The aim is to find which of 10 crystals that contain silicon has a Fermi velocity of 3.2 ×10⁵ m/s, within 0.1 ×10⁵ m/s. The Fermi velocity is calculated with SCAN in VASP, one candidate at a time. Values of the volume per atom for the candidates are known from earlier calculations and are collected below.

| candidate | volume per atom (Å³) |
|---|---|
| TiMoSi2 (P-6m2) | 14.752 |
| VMoSi2 (Pmmm) | 13.447 |
| ZrTaSi2 (R-3m) | 17.978 |
| SiPbBi2 (R3m) | 35.623 |
| MnFe2Si (Heusler) | 10.530 |
| HfVSi2 (Pmmm) | 15.002 |
| TaNiSi2 (I4/mmm) | 13.162 |
| TiNbSi2 (P-6m2) | 15.385 |
| SiGe (NiAs type) | 17.735 |
| TaVSi2 (Pmmm) | 14.128 |

For crystals that contain silicon, earlier results show a general trend: where the volume per atom is larger, the Fermi velocity is mostly higher. This trend guides the choice.

Starting with TaVSi2, the search obtains a Fermi velocity of 5.6 ×10⁵ m/s.

The result lies above the target, so the search turns to MnFe2Si, whose volume per atom of 10.530 Å³ is smaller. Its calculated value is 1.5 ×10⁵ m/s.

Drawing a straight line through the two most recent results points to a volume per atom near 12.022 Å³. Among the crystals left, TaNiSi2, at 13.162 Å³, is nearest, and its result is 3.2 ×10⁵ m/s.

This crystal meets the target of 3.2 ×10⁵ m/s within the tolerance, and the search ends after three runs.